## Dependence of the band gap of BaTiO3 (Amm2) on the biaxial strain in the (100) plane

The question here is which biaxial strain in the (100) plane gives BaTiO3 (Amm2) a band gap of 2.22 eV, within 0.02 eV. It is answered by a series of revPBE calculations in SIESTA. Calculations are available only at the settings -2.4, -1.2, 0, +1.2 and +2.4 %.

The first run, at 0 %, gives 2.45 eV.
The value is above the target, and one result alone does not indicate the direction to go. A second run at +2.4 % gives 2.70 eV.
From the last two runs, a linear estimate puts the target at roughly −2.2 %. At −2.4 %, the nearest setting available, the result is 2.21 eV.
The result falls within the tolerance, which ends the search after three runs.